Selecting from crystals that contain hydrogen by their products of resistivity and mean free path

This section searches 9 crystals that contain hydrogen for one with a product of resistivity and mean free path of 14.66 ×10⁻¹⁶ Ω m², to within 2.00 ×10⁻¹⁶ Ω m². Candidates are calculated one at a time with PBEsol in VASP 6.6.1.

Earlier calculations provide the volume per atom of each candidate, and the table below summarises them.

<table>
<tr><th>candidate</th><th>structure</th><th>volume per atom (Å³)</th></tr>
<tr><td>LuH2</td><td>fluorite</td><td>10.2</td></tr>
<tr><td>ScH2</td><td>fluorite</td><td>8.8</td></tr>
<tr><td>TiH2</td><td>fluorite</td><td>7.0</td></tr>
<tr><td>La2HC</td><td>R-3m</td><td>18.9</td></tr>
<tr><td>SrGa2H2</td><td>P-3m1</td><td>15.0</td></tr>
<tr><td>Ag2H</td><td>CdI2 type</td><td>12.0</td></tr>
<tr><td>CrH2</td><td>fluorite</td><td>5.5</td></tr>
<tr><td>Na2PdH2</td><td>I4/mmm</td><td>14.0</td></tr>
<tr><td>Li2PdH2</td><td>I4/mmm</td><td>9.5</td></tr>
</table>

Earlier results suggest a useful rule for crystals that contain hydrogen: where the volume per atom is larger, the product of resistivity and mean free path is mostly larger as well. The search followed this rule in choosing candidates. The first calculation is made for TiH2 and gives 10.70 ×10⁻¹⁶ Ω m². This is too low, so a crystal with a larger volume per atom is tried next: ScH2, whose volume per atom is 8.8 Å³. It gives 12.39 ×10⁻¹⁶ Ω m². The last two results define a straight line that reaches the target at a volume per atom of about 11.2 Å³. Of the candidates not yet calculated, Ag2H (12.0 Å³) is closest, and its result is 14.59 ×10⁻¹⁶ Ω m². The result agrees with the target of 14.66 ×10⁻¹⁶ Ω m² within the tolerance, and the search among the crystals ends here.